The target was a Debye temperature of 234.2 K, within 8.0 K, among 8 crystals that contain palladium. Calculations used PET-OMat-S in UPET, one candidate at a time. Each candidate's volume per atom, as obtained in earlier calculations, is given in the following table.

| candidate | structure | volume per atom (Å³) |
|---|---|---|
| Al2Ni5Pd | I4/mmm | 11.9 |
| NiPd2WSi2 | P3m1 | 13.7 |
| PdRu3 | Cu3Au type | 14.1 |
| SrPd2 | cubic Laves | 20.8 |
| Fe3Ni4Pd2Pt3 | Pmm2 | 13.1 |
| GaPd2 | P-62m | 15.1 |
| SrPdPt | Imma | 20.6 |
| Co3Pd | Cu3Au type | 12.1 |

The search drew on earlier results for crystals that contain palladium, in which a larger volume per atom mostly coincided with a lower Debye temperature.

First, GaPd2 was calculated. Its Debye temperature came out as 271.5 K. Above target, so the search moved to a larger volume per atom: SrPdPt (20.6 Å³) gave 234.6 K. SrPdPt met the target with 234.6 K, after two runs.